### Finding the share of Rb replaced by Cs that gives Rb5Ca2As3 (I4/mmm) a set volume per atom

Find, with PBE in the unnamed code, the share of Rb replaced by Cs that gives Rb5Ca2As3 (I4/mmm) a volume per atom of 37.389 Å³ within 0.100 Å³. Runs can be made at 0, 20, 60, 80 and 100 % only.

Start at 60 %, which gives 39.302 Å³.
Too high, but which way to go is not yet known. At 20 %: 37.903 Å³.
Drawing a straight line through the last two results gives roughly 5 %. The closest setting, 0 %, yields 37.413 Å³.
This is within the tolerance of the target, so the search ends.